InSbTe3 (Immm): volume per atom against pressure

The task is to find the pressure for which the volume per atom of InSbTe3 (Immm) equals 28.501 Å³, allowing 0.200 Å³. Runs are done with MACE-MPA-0 in MACE 0.3.16. Only 0, 2, 4 and 6 GPa can be run, and nothing else is available.

Run 1, at 0 GPa, gives 32.472 Å³. 4 GPa next, because the value is too high and pressure lowers the volume per atom. Result: 29.443 Å³. Drawing a straight line through the last two points puts the target near 5.2 GPa. The closest setting on offer is 6 GPa. Result: 28.418 Å³. That meets the target of 28.501 Å³ within tolerance. No further runs needed.

The runs, tabulated in the order they were performed:

| pressure (GPa) | volume per atom (Å³) |
|---|---|
| 0 | 32.472 |
| 4 | 29.443 |
| 6 | 28.418 |